For Al2O3 (C2/m), we want a minimum direct gap of 7.28 eV (within 0.02 eV) and ask which strain along [010] under uniaxial stress gives it. Calculations with PBE0@PBE in GPAW were used to find out. Before these calculations, the crystal structures had been relaxed with PBE. Our choice was restricted to the settings we could actually run, which were 0, +1.5, +3 and +4.5 %.

The run at +1.5 % comes out at 7.17 eV. That falls short of the target. To find out which direction helps, we made a second run at 0 % and got 7.28 eV. That lies within the tolerance of the target, so no more runs are needed.